The strain along [100] under uniaxial stress is sought at which the band gap of Mg2ZnCdSe4 (Pm) reaches 1.453 eV, within 0.009 eV. This is answered by calculations with PBE in the unnamed code. No settings other than -2, -1, 0, +1 and +2 % can be used for the runs.

The first run is made at -1 %. It gives 1.537 eV. The value is too high. Which way to go cannot be told from one run. A second run at 0 % gives 1.494 eV. By a linear estimate, about +1.0 % is needed. This is rounded to +1 %. There, 1.448 eV is obtained. This is within the tolerance, and the search ends.